# Finding the biaxial strain in the (110) plane that gives AlAgTe2 (I-42d) the band gap we want

The question here is simple: which biaxial strain in the (110) plane gives AlAgTe2 (I-42d) a band gap of 1.940 eV, to within 0.007 eV? We answer it step by step with LMBJ calculations in VASP. A separate method, r2SCAN, was used to relax the crystal structures before these calculations were run. Runs are possible at -1.6, -0.8, 0, +0.8 and +1.6 %, and at no other settings in between or beyond these.

A first run at 0 % returns 1.969 eV. The value is too high, but with only one run we do not yet know which direction to take. A second run at -0.8 % gives 2.002 eV. A straight line through the last two runs reaches the target at about +0.70 %. The nearest setting available is +0.8 %, which gives 1.935 eV. This is within the tolerance, so we can stop. At +0.8 % we have 1.935 eV, after three runs in total.

Here, in order, is the full list of runs that we have just worked through.

```json
[
  {"strain (%)": 0, "band gap (eV)": 1.969},
  {"strain (%)": -0.8, "band gap (eV)": 2.002},
  {"strain (%)": 0.8, "band gap (eV)": 1.935}
]
```